**Progress report: searching crystals that contain silicon for a given mean nearest-neighbour distance**

My aim is a crystal among 12 crystals that contain silicon with a mean nearest-neighbour distance of 2.6254 Å, give or take 0.0300 Å. I run PBE calculations in Quantum ESPRESSO for one candidate after another. The candidates are listed below with their known values of mean atomic mass.

```
candidate	mean atomic mass (u)
MoSi (Cmmm)	62.0
Ta2NbSi3Ge3 (C2)	84.1
K2SiO3 (C2/c)	25.7
CoRuSi4 (P4/mmm)	45.4
Nb2SiC (R-3m)	56.5
Si3Ge5 (P-43m)	55.9
SiGe2SnO8 (P2)	35.0
Mg2SiO4 (spinel)	20.1
TiVSi3Ge (C2)	42.6
HfNbSiC (R3m)	77.9
Na2PtSi2 (P-3m1)	59.4
SiGeN2O (P2_1)	28.9
```

I used a trend from earlier results for crystals that contain silicon. Those with a higher mean atomic mass mostly also have a larger mean nearest-neighbour distance. The first calculation, for SiGeN2O, gives 1.7075 Å. Since the result is too low, I moved to Ta2NbSi3Ge3, whose mean atomic mass is higher at 84.1 u. The result is 2.6315 Å. This crystal meets the target of 2.6254 Å, and I stopped the search here.